# Selection of a crystal with a prescribed longitudinal speed of sound from crystals of space group R3

This entry documents a search among 9 crystals of space group R3 for a longitudinal speed of sound of 4.53 km/s (tolerance 0.10 km/s), evaluating candidates individually with SevenNet-l3i5 in SevenNet. Values of mean nearest-neighbour distance from earlier calculations are available for all candidates and are shown here.

| candidate | mean nearest-neighbour distance (Å) |
|---|---|
| Li2TaNbO6 | 1.950 |
| ScRuBi2O6 | 2.140 |
| LuAlGa2O6 | 1.955 |
| Mg2GeSnS6 | 2.471 |
| ZrTiMn2O6 | 2.011 |
| ScAl5N6 | 1.914 |
| Al3InO6 | 1.911 |
| Al2GaInS6 | 2.432 |
| LiHf2BiO6 | 2.100 |

In earlier results for crystals of space group R3, the longitudinal speed of sound was mostly lower when the mean nearest-neighbour distance was larger. This tendency is used to select among the candidates.

The first calculation, for Li2TaNbO6, yields 5.61 km/s.

To bring the result down, a crystal with a larger mean nearest-neighbour distance is chosen, namely LiHf2BiO6 at 2.100 Å, and it yields 4.54 km/s.

As the result falls within the tolerance, this crystal is the one the search was for.